The strain along [0001] under uniaxial stress is varied until the volume per atom of Al3AsP2 (P3m1) equals 21.212 Å³ to within 0.010 Å³. Each run is a calculation with PBE+D3(BJ) in CP2K. The set of admissible settings is restricted to -1, -0.5, 0, +0.5 and +1 %.

At 0 %, the starting point, the calculation returns 21.084 Å³. With the value too low, the relation that stretching a crystal usually gives it more volume determines the side on which to continue. The run at +0.5 % returns 21.147 Å³. On a linear estimate from the last two runs, the target lies near +1.02 %. The closest setting available is +1 %, and the result there is 21.210 Å³. The deviation from 21.212 Å³ is within the tolerance. The search is therefore complete after three runs.